A crystal with an effective electron mass of 0.28 mₑ, to within 0.01 mₑ, is to be found among 10 crystals that contain silicon. Each candidate is calculated in turn with r2SCAN in VASP.

Listed below, for each candidate, is the band gap as obtained in earlier calculations.

\begin{tabular}{lrr}
\hline
candidate & structure & band gap (eV) \\
\hline
SnSiO4 & Cc & 3.7 \\
ZrHfSi2O8 & Imm2 & 3.6 \\
Lu2SiGeO7 & Cm & 4.9 \\
BaSr2Si6N2O12 & P-3 & 5.4 \\
YZn2InSi2N6 & P1 & 2.3 \\
SnSiO4 & Pnc2 & 3.3 \\
SiGeO4 & Fmmm & 4.8 \\
SiO2 & I4/mmm & 6.1 \\
NbCoSi & half-Heusler & 1.1 \\
ZrSi3C4 & Amm2 & 1.2 \\
\hline
\end{tabular}

A trend known from earlier results for crystals that contain silicon was used: a larger band gap mostly goes with a larger effective electron mass.

1. The first candidate is SiO2, and its effective electron mass comes out as 0.61 mₑ.
2. The last value lies above the target. Moving to a smaller band gap, SnSiO4 (Cc) (3.7 eV) is calculated, and 0.53 mₑ is obtained.
3. With the result too high, YZn2InSi2N6 is taken next, as its band gap of 2.3 eV is smaller. It gives 0.28 mₑ.

The target 0.28 mₑ is thereby met, so this crystal was taken as the one looked for.